This part records a search among 10 crystals of space group P-3m1 for a Fermi velocity of 7.341 ×10⁵ m/s, within 0.200 ×10⁵ m/s. Each candidate was calculated on its own with PBEsol in VASP. All structures come from an earlier relaxation with PBE, and I used them as they were.

I already had the mean atomic mass of each candidate. The list follows.

```
candidate,mean atomic mass (u)
TaW2,183
ZrMoN2,54
Ti2CN,30
CrNiTe2,91
Fe2Ni,57
NiPdBi2,146
TiCrSe2,64
TiWN2,65
InTe2,123
AuPdSn2,135
```

I chose candidates using a trend from earlier results for crystals of space group P-3m1. Within this group, a higher mean atomic mass is mostly accompanied by a higher Fermi velocity.

The search began with ZrMoN2, which gave a Fermi velocity of 3.497 ×10⁵ m/s. Too low. I picked AuPdSn2 next, with a higher mean atomic mass of 135 u, and obtained 9.279 ×10⁵ m/s. The last two results place the target at a mean atomic mass of about 108 u on a straight line. Nearest among the remaining crystals is InTe2 (123 u), which gave 7.514 ×10⁵ m/s. This crystal is the one I was looking for, so the search ends here.